The aim is to find the share of La replaced by Lu at which La3YO6 (Pm) has a lattice parameter b of 3.593 Å, to within 0.006 Å. Calculations use SevenNet-l3i5+D3(BJ) in SevenNet 0.13.0. Runs are possible only at 0, 33.3, 66.7 and 100 %.

The search begins at 0 %, which gives 3.870 Å. The first run was at an end of the available range, and the result came out too high. This leaves settings on one side only. The next choice is 33.3 %, which gives 3.739 Å. A straight line through the last two runs reaches the target at about 70 %. The nearest available setting is 66.7 %. It gives 3.594 Å. This is within the tolerance, so the search ends.